The task is to find the biaxial strain in the (001) plane at which the volume per atom of CeO2 (fluorite) reaches 13.254 Å³, within 0.030 Å³. This is answered by calculations with PBEsol in CP2K. The settings for which runs can be made are limited to -1.5, -0.75, 0, +0.75 and +1.5 %. Values between or beyond these cannot be calculated.

The search begins at +0.75 %, where the result is 13.388 Å³. The result so far is too high, and since stretching a crystal usually gives it more volume, the setting 0 % is the appropriate next step. It gives 13.250 Å³. This is within the tolerance, and the search ends here. By interpolation between the runs, a value of exactly 13.254 Å³ corresponds to about +0.022 %.